The thickness of a film with (001) faces needed for a chosen ionisation energy in AlN (rock salt)

Target: an ionisation energy of 5.017 eV for AlN (rock salt), with a tolerance of 0.009 eV. We vary the thickness of a film with (001) faces and calculate each case with PBEsol in GPAW 26.7.0. Only 4, 6.1, 8.1 and 10.1 Å are possible settings for a run here.

We start at 8.1 Å and get 4.888 eV.

That is too low. One run does not tell us which way to go, so we try 4 Å next and get 5.022 eV. The result matches 5.017 eV within the tolerance, which ends the search after two runs.